## Searching over the shear strain ε_xz for a target energy above the undeformed crystal in TiO2 (rutile)

For TiO2 (rutile), which shear strain ε_xz gives an energy above the undeformed crystal of 2.8 meV/atom, to within 0.3 meV/atom? Calculations with PBE, run in the unnamed plane-wave code, will tell us. Calculations are possible at +0.33, +0.67, +1, +1.33, +1.67 and +2 %, but not at any setting in between.

At +1.67 %, the first calculation gives 4.3 meV/atom. The value so far is too high. Since the energy rises as the crystal is deformed further, the next setting should be +0.67 %, which gives 0.7 meV/atom.

The results at +0.67 % and +1.67 % bracket the target. A run at +1.33 %, in between, gives 2.7 meV/atom. The target of 2.8 meV/atom is met within the tolerance, and the search ends here.